# The formation energy of crystals of space group Cmm2: a targeted search

The question addressed here is which of 12 crystals of space group Cmm2 has a formation energy of -1.852 eV/atom, within 0.080 eV/atom. The formation energy is calculated with SevenNet-0 in SevenNet, one candidate at a time.

Earlier calculations provide the volume per atom for each candidate, as given in the following table.

```
candidate   volume per atom (Å³)
ZrGeSn2O8                 12.037
CuSn2O3                   17.892
SiGeSn2O8                 10.655
Si5GeSn2                  23.891
Mg3CdTe2S2                28.789
Zr3NbGe2C2                20.309
ZrTi2TaO8                 11.762
Al5Co3Cu4                 13.269
HfGeSn2O8                 11.877
TiIr2RuO8                 10.926
CdPb3Te2S2                30.521
TiGeSn2O8                 11.388
```

In earlier results for crystals of space group Cmm2, the volume per atom and the formation energy mostly rise together: a larger volume per atom goes with a higher formation energy. This is used to select candidates. A first calculation for TiIr2RuO8 yields -1.389 eV/atom. This is too high, so a crystal with a smaller volume per atom is taken next: SiGeSn2O8, whose volume per atom is 10.655 Å³. It gives -1.845 eV/atom. Having reached the target after two runs, the search ends with this crystal.